**Finding a suitable density among crystals of space group C2/m that contain aluminium**

This example shows how to search 12 crystals of space group C2/m that contain aluminium for a density of 4.34 g/cm³, to within 0.10 g/cm³, by calculating the density of one candidate at a time with LDA in VASP 6.6.1.

The following table gives the mean atomic mass of each candidate. These values are already known.

\begin{tabular}{lr}
\hline
candidate & mean atomic mass (u) \\
\hline
TiTa2Al9 & 54.38 \\
Y6ScAlN8 & 44.84 \\
La2AlBiO6 & 60.98 \\
La2AlGaO6 & 47.05 \\
Sc2Al2InN5 & 32.87 \\
KYAl8 & 34.39 \\
Y6AlGaN8 & 46.39 \\
CsYAl8 & 43.77 \\
La2ScAlO6 & 44.58 \\
TiNb2Al9 & 39.71 \\
ScAlO3 & 23.99 \\
Al5Co2 & 36.11 \\
\hline
\end{tabular}

We can use earlier results for crystals of space group C2/m that contain aluminium here: those with a higher mean atomic mass mostly have a higher density, so this guides the choice.

1. The first candidate is KYAl8. Its density comes out as 2.80 g/cm³.
2. That is too low, so we pick a crystal with a higher mean atomic mass: Y6ScAlN8, whose mean atomic mass is 44.84 u. It gives 5.76 g/cm³.
3. A straight line through the last two results puts the target at a mean atomic mass of about 39.83 u. Of the crystals left, TiNb2Al9 comes nearest, with 39.71 u, and it gives 4.30 g/cm³.

This lies within the tolerance, so we have found our crystal after three runs.